Screening crystals that contain tin for a target estimated Vickers hardness

This entry follows a search through 11 crystals that contain tin for an estimated Vickers hardness of 6.68 GPa, within 0.80 GPa. Each candidate is calculated in turn with PET-MAD-S 1.6, using UPET 0.3.1.

From earlier calculations, the candidates have the following values of volume per atom:

```
candidate   structure  volume per atom (Å³)
Si4GeSnN8          Pm                 11.70
GeSn2C          P-4m2                 21.76
Si3Ge2SnC2         Cm                 16.51
SiSn3C4         P-43m                 14.46
Si2GeSn2          R3m                 26.46
Si21Ge2Sn        Cmm2                 22.08
Si3SnC4            Cm                 11.73
Si3GeSn2N8        R3m                 10.10
Si2GeSn5        I-42m                 29.64
Si4Ge4SnC          Cm                 19.78
Si7SnC8          P3m1                 11.06
```

The choice is guided by earlier results for crystals that contain tin, where the estimated Vickers hardness is mostly lower when the volume per atom is larger.

1. First up is Si3SnC4. Its estimated Vickers hardness comes out at 22.72 GPa.
2. The result is above the target, so the next candidate should have a larger volume per atom. Si2GeSn2, with 26.46 Å³, comes out at 4.51 GPa.
3. Since that is too low, we pick Si21Ge2Sn, whose volume per atom is smaller at 22.08 Å³. Its result is 6.33 GPa.

That fits, so the search stops with this crystal.